The aim was to find, among 13 crystals of space group I2_12_12_1, one whose mean nearest-neighbour distance is 2.53 Å to within 0.01 Å. I used PBE in VASP and calculated one candidate at a time. I already had the mean atomic mass for each candidate, as given below.

| candidate | mean atomic mass (u) |
|---|---|
| InAgTeSe | 107.32 |
| InAuSeS | 105.71 |
| GaCuSeS | 61.08 |
| LiInTeSe | 82.08 |
| SiSn | 73.40 |
| InAgAsCl | 83.27 |
| GeSeS | 61.22 |
| AlCuAsBr | 61.34 |
| SnSeS | 76.58 |
| AlGa3As2P2 | 55.99 |
| InAgSeO | 79.42 |
| GaCuAsBr | 72.02 |
| SiSeS | 46.37 |

For crystals of space group I2_12_12_1, earlier results indicate that a higher mean atomic mass mostly goes with a larger mean nearest-neighbour distance, and I chose the candidates with this in mind.

I started with InAgSeO, which gives 2.32 Å.

The result lies below the target, so the next candidate was InAuSeS, with a higher mean atomic mass of 105.71 u. Its result is 2.53 Å.

This is the crystal sought, with a value that matches 2.53 Å within the tolerance.